Of 9 crystals of three elements, one is sought whose band gap comes to 2.4 eV, within 0.1 eV. Each candidate is calculated in turn with HSE03 in VASP. Relaxation of the crystal structures was done first, with r2SCAN.

The table lists the known mean atomic mass of every candidate.

```json
[
  {"candidate": "AlGaO3", "structure": "Pnma", "mean atomic mass (u)": 28.9},
  {"candidate": "TaRuAs", "structure": "half-Heusler", "mean atomic mass (u)": 119.0},
  {"candidate": "ZnCdO2", "structure": "P4/mmm", "mean atomic mass (u)": 52.4},
  {"candidate": "Ga3AlAs4", "structure": "P-43m", "mean atomic mass (u)": 67.0},
  {"candidate": "GaCuTe2", "structure": "I-42d", "mean atomic mass (u)": 97.1},
  {"candidate": "HfTi5Sn4", "structure": "P4/m", "mean atomic mass (u)": 89.3},
  {"candidate": "Zn4As2Se", "structure": "P-6m2", "mean atomic mass (u)": 70.0},
  {"candidate": "CuSbF4", "structure": "R-3m", "mean atomic mass (u)": 43.5},
  {"candidate": "HfTi3O8", "structure": "C2/m", "mean atomic mass (u)": 37.5}
]
```

The search is guided by a trend seen in earlier results for crystals of three elements: where the mean atomic mass is higher, the band gap is mostly smaller. First comes Zn4As2Se. Its band gap is 0.0 eV. The result is too low. A crystal with a lower mean atomic mass follows, AlGaO3 at 28.9 u, and gives 4.3 eV. A linear estimate from the last two results points to a mean atomic mass of about 47.1 u. The closest remaining candidate is CuSbF4, at 43.5 u, which gives 2.4 eV. This is the crystal that was looked for, and the search stops here.